### Tuning the volume per atom of Zr2VN3 (I4/mmm) through the biaxial strain in the (001) plane

This section searches for the biaxial strain in the (001) plane at which Zr2VN3 (I4/mmm) has a volume per atom of 11.52 Å³, within 0.02 Å³. The runs use MACE-MPA-0 in MACE. The data set covers -1, 0, +1 and +2 % and no intermediate settings.

The search opens with a run at +2 %, which gives 11.67 Å³. It is known that stretching a crystal usually gives it more volume. With the current value too high, the next setting is 0 %, and it gives 11.37 Å³. By a linear estimate from the last two runs, the target lies at about +1.0 %. Running at +1 %, the nearest available setting, gives 11.52 Å³. That result is close enough to 11.52 Å³, and the search stops after three runs.